Matching a target mean nearest-neighbour distance in Co2Ni6Si3Ge (P3m1) through the pressure

Here the goal is a mean nearest-neighbour distance of 2.2999 Å for Co2Ni6Si3Ge (P3m1), within 0.0020 Å, and the setting to vary is pressure. All runs use PET-OMat-S in UPET 0.3.1. Runs were only possible at 0, 5, 10 and 15 GPa, so the answer is limited to those points.

At 0 GPa, the first calculation comes out at 2.3340 Å. The value so far is too high. Since pressure usually brings the atoms closer together, the next setting to try is 10 GPa, which gave 2.3010 Å. Close enough: the result is within tolerance, and two runs were needed in total.